The target is a bulk modulus of 193.4 GPa, with a tolerance of 9.0 GPa, and the candidates are 14 crystals of space group P-6m2. Their bulk modulus is calculated one by one with SevenNet-l3i5 in SevenNet.

Earlier calculations provide the volume per atom of each candidate, and the table below summarises them.

| candidate | volume per atom (Å³) |
|---|---|
| NbMoN2 | 10.57 |
| Co12PdIr3 | 12.17 |
| Ca2Sc2As2C | 23.05 |
| HfNbC2 | 11.95 |
| HfPd4Ge | 16.20 |
| AgAu2Pd | 17.43 |
| Ta2Mo3C5 | 10.79 |
| Sc6BiSb | 23.28 |
| Mo2GeC | 13.29 |
| Zr2Ta3NbN6 | 11.20 |
| Sc2GaInO6 | 12.38 |
| Mg2Zn2AgAu | 17.93 |
| Fe3Co4Ni | 11.27 |
| HfTiSbP | 19.47 |

The choice was guided by a trend seen in earlier results for crystals of space group P-6m2, namely that a larger volume per atom mostly comes with a lower bulk modulus.

The first calculation is made for Sc6BiSb and gives 70.8 GPa.

The value falls short of the target, and the search therefore moves to a smaller volume per atom. For AgAu2Pd, with a volume per atom of 17.43 Å³, the result is 145.1 GPa.

A linear estimate from the two most recent results places the target near a volume per atom of 13.63 Å³. Among the crystals left, Mo2GeC, with 13.29 Å³, is closest and yields 196.8 GPa.

This crystal is therefore the one that was sought, found after three runs.